This search covers 12 films with (100) faces. It looks for a work function of 4.28 eV, within 0.03 eV. Each run is a PBE calculation in GPAW for a single candidate.

Known values of the mean nearest-neighbour distance from earlier calculations are listed for all candidates.

| candidate | crystal structure | film | mean nearest-neighbour distance (Å) |
|---|---|---|---|
| SnSb(100) | – | 12 Å, Sb at the surface | 2.96 |
| WGe2(100) | I4/mmm | 8.4 Å | 2.65 |
| W2Mo3(100) | C2/m | 19.4 Å | 2.67 |
| VWSi4(100) | C2/m | 3.9 Å | 2.49 |
| NbSiAs(100) | P4/nmm | 7.0 Å | 2.58 |
| Li2Mg(100) | Cmcm | 9.8 Å | 2.86 |
| NbP(100) | I4_1md | 10.0 Å | 2.48 |
| TiGa3(100) | I4/mmm | 5.7 Å | 2.72 |
| PdSi(100) | Pnma | 11.2 Å | 2.44 |
| WSiGe(100) | – | 8 Å, Ge at the surface | 2.60 |
| YGa2Pt2(100) | I4/mmm | 4.1 Å | 2.53 |
| Cu2AgAuSn2(100) | I4mm | 8.4 Å | 2.67 |

For films with (100) faces, earlier results link the mean nearest-neighbour distance to the work function. A larger mean nearest-neighbour distance mostly means a smaller work function. Candidates are chosen accordingly. The first calculation is for Cu2AgAuSn2(100). The result is 4.33 eV. Since the value is too high, TiGa3(100) follows. Its mean nearest-neighbour distance of 2.72 Å is larger. The calculation gives 4.30 eV. The condition is fulfilled by this crystal. No further candidates are examined.